Which of 9 crystals that contain gallium has a minimum direct gap of 2.9 eV, within 0.1 eV? To find out, the minimum direct gap was calculated for one candidate after another with RPBE+D3 in GPAW 26.7.0. Before these calculations, the structures were relaxed using a different method, PBEsol.

The mean atomic mass of each candidate is already known and is listed in the table below.

```json
[
  {"candidate": "AlGa2As3", "structure": "I-4m2", "mean atomic mass (u)": 65.2},
  {"candidate": "Al2GaInP4", "structure": "Amm2", "mean atomic mass (u)": 45.3},
  {"candidate": "Ga2AsP", "structure": "Pm", "mean atomic mass (u)": 61.3},
  {"candidate": "AlGa2Sb3", "structure": "I-4m2", "mean atomic mass (u)": 88.6},
  {"candidate": "AlGa2N3", "structure": "Imm2", "mean atomic mass (u)": 34.7},
  {"candidate": "Ga2O3", "structure": "R-3c", "mean atomic mass (u)": 37.5},
  {"candidate": "GaInCu2S4", "structure": "I-4", "mean atomic mass (u)": 55.0},
  {"candidate": "Al3GaO6", "structure": "R3", "mean atomic mass (u)": 24.7},
  {"candidate": "Al2GaInSb4", "structure": "Amm2", "mean atomic mass (u)": 90.7}
]
```

For crystals that contain gallium, earlier results suggest that a higher mean atomic mass usually goes with a smaller minimum direct gap. This trend helped to decide which candidate to try next. The search started with AlGa2Sb3, giving a minimum direct gap of 0.5 eV. The value is below the target, so the next candidate has a lower mean atomic mass. This is GaInCu2S4 (55.0 u), which gives 0.5 eV. Since the result is too low, I moved to Al3GaO6, whose mean atomic mass is lower at 24.7 u, and this gives 5.0 eV. A linear estimate based on the last two results suggests a mean atomic mass of about 38.8 u. Of the remaining crystals, Ga2O3 (37.5 u) lies nearest to this, and its result is 2.9 eV. The result is within the tolerance of the target, which means this is the crystal being looked for. The search took four runs.